Using PBE+D3(BJ) in SIESTA, we calculate the effective electron mass of 11 crystals of four elements one by one until a value of 0.064 mₑ, within 0.009 mₑ, is found. For each candidate, the minimum direct gap from earlier calculations is given below.

```
candidate    structure  minimum direct gap (eV)
MgZn3Te2S2        P3m1                      0.6
Cd6Te4SeS         C222                      0.7
Ga4In4As3P5         Cm                      0.5
Zn2Cd2SeS3        P3m1                      0.9
Ba2NaLiSb2       P-62m                      0.7
NaAgGeS3          P2_1                      1.4
BiSbSe2I2       P2_1/m                      1.4
InBSbP             R3m                      0.8
Ba2NaLiBi2       P-62m                      0.5
Zn6Te4SeS         C222                      1.2
Al2In3As3P2        R3m                      0.6
```

Earlier results for crystals of four elements show that those with a larger minimum direct gap mostly have a larger effective electron mass. This guides the choice of candidates.

BiSbSe2I2 is calculated first and gives an effective electron mass of 0.271 mₑ. To lower the result, we select Cd6Te4SeS, with a smaller minimum direct gap of 0.7 eV. Its value is 0.066 mₑ. This crystal is therefore the one sought, found after two runs.